## Screening crystals that contain tungsten by maximum zone-centre phonon frequency without LO shift

The question was which of 13 crystals that contain tungsten has a maximum zone-centre phonon frequency without LO shift of 640.69 cm⁻¹, within 30.00 cm⁻¹. The maximum zone-centre phonon frequency without LO shift had to be calculated with PET-OMat-S in UPET for one candidate at a time. As a starting point, here are the mean nearest-neighbour distances of the candidates from earlier calculations.

| candidate | structure | mean nearest-neighbour distance (Å) |
|---|---|---|
| HfW2SnN4O4 | Cm | 1.957 |
| Ti2NbWO8 | Pm | 1.992 |
| Hf2WMo2C5 | R-3m | 2.218 |
| Ta2WCN2 | P-6m2 | 2.202 |
| Ni2Pt2WMo3 | Pmm2 | 2.694 |
| TiNbCo8W2 | P3m1 | 2.459 |
| W2MoSi6 | Immm | 2.608 |
| RuWN2 | P6_3/mmc | 2.151 |
| Hf2TiWO8 | Cmm2 | 2.029 |
| HfAl2W3C2 | P3m1 | 2.310 |
| WSiGe | Pmmn | 2.637 |
| W4Mo3 | Fmmm | 2.747 |
| WMoO6 | P6/mmm | 1.917 |

The search was guided by a trend seen in earlier results for crystals that contain tungsten, namely that a larger mean nearest-neighbour distance mostly comes with a lower maximum zone-centre phonon frequency without LO shift.

The first calculation, for W4Mo3, gave 236.31 cm⁻¹. This value is too low. A smaller mean nearest-neighbour distance was called for, so I chose Hf2WMo2C5, at 2.218 Å, which gave 669.35 cm⁻¹. That result identifies the crystal I was looking for, and no further candidates were examined.